The question was at which share of O replaced by F the distance to the site's neighbours of NaCuO2 (C2/m) would reach 2.0375 Å, within 0.0040 Å. Calculations with PBE in Quantum ESPRESSO 7.5 were used to answer it. Calculations could be performed at 0, 8.33, 16.67 and 25 %, and at these settings alone.

The first run, at 0 %, gave 1.8530 Å. A value that was too low came from the first run, which had used the outermost setting. This left settings on a single side, and the run with 8.33 % that came next gave 2.0267 Å. The change had been in the right direction but too small. A run further on, at 16.67 %, gave 2.0364 Å. Since the value was within the tolerance, the search concluded, having required three runs in all.